To find which of 12 crystals that contain bismuth has a longitudinal speed of sound of 4.910 km/s within 0.100 km/s, I calculated the candidates one by one with LDA in SIESTA 5.4.2.

For all candidates, the mean atomic mass is known beforehand. The values are listed below.

```
candidate         structure  mean atomic mass (u)
BaMg2Bi2              P-3m1                120.78
Mg3Bi2                P-3m1                 98.17
YNiBi          half-Heusler                118.86
InBi            zinc blende                161.90
CaMg2Bi2              P-3m1                101.33
Ba2BiAsO6             Fm-3m                 65.46
BiSbSe3                C2/m                113.53
NaBiO3                  R3c                 55.99
TiBiO3     cubic perovskite                 60.97
LiBiO3                  R3c                 52.78
SnBi              rock salt                163.84
GaInBiAs                R3m                117.11
```

In earlier results for crystals that contain bismuth, the ones whose mean atomic mass is higher mostly have a longitudinal speed of sound that is lower. This trend, which I apply only within crystals that contain bismuth, guided the choice.

Starting with YNiBi, I obtain 4.419 km/s.

The value is below the target. Moving to a lower mean atomic mass, I calculated CaMg2Bi2, whose mean atomic mass is 101.33 u, and found 3.634 km/s.

Contrary to expectation, CaMg2Bi2 ends up further from the target, a reminder that the mean atomic mass is not all that counts. I continued from this point. Since the result falls short of the target, the next candidate has a lower mean atomic mass. I took LiBiO3 (52.78 u) and obtained 4.870 km/s.

This crystal is therefore the one I was looking for.